I looked for a crystal with a Fermi velocity of 2.47 ×10⁵ m/s, within 0.10 ×10⁵ m/s, among 9 crystals that contain copper, working through them one at a time with r2SCAN in the unnamed plane-wave code. The geometries come from an earlier relaxation with PBE, not from these calculations.

For every candidate the mean atomic mass was already available, as the table below shows.

```
candidate  structure  mean atomic mass (u)
GaCuO2           R3m                 41.32
Cu2SeO         P-6m2                 55.52
FeCuSeO         P3m1                 53.59
Co2Cu         I4/mmm                 60.47
FeCuTeO         P3m1                 65.75
Co2CuPd         P4mm                 71.96
CoCu         WC type                 61.24
FeCuSO          P3m1                 41.86
CuAu          P4/mmm                130.26
```

Earlier results for crystals that contain copper show that those with a higher mean atomic mass mostly have a higher Fermi velocity, and I used this to guide the choice.

1. The search began with CoCu, at 5.22 ×10⁵ m/s.
2. This was too high, which called for a lower mean atomic mass. I chose GaCuO2 at 41.32 u, and the result was 1.74 ×10⁵ m/s.
3. On a straight line through the previous two points the target falls at a mean atomic mass of about 45.50 u. Taking the nearest candidate left, FeCuSO (41.86 u), gave 2.00 ×10⁵ m/s.
4. Being too low, the result pointed to a crystal with a higher mean atomic mass. That was FeCuSeO, at 53.59 u, with a result of 2.51 ×10⁵ m/s.

This is therefore the crystal the search was meant to find, reached after four runs.